Calculations with MACE-MPA-0 in MACE 0.3.16 were used to find the biaxial strain in the (001) plane that brings the volume per atom of Fe7NiPt8 (Cmmm) to 13.55 Å³ within 0.02 Å³. Within this data set, the setting takes the values -3, -2, -1 and 0 % only.

Starting at 0 %, the calculation gives 14.01 Å³. Because stretching a crystal usually gives it more volume and the present value is too high, setting −2 % was taken next. It gave 13.69 Å³. Drawing a straight line through the last two points places the target at about −2.9 %. The run at −3 %, the nearest available setting, gives 13.56 Å³. The deviation from the target of 13.55 Å³ is within the tolerance, and the search ends after three runs.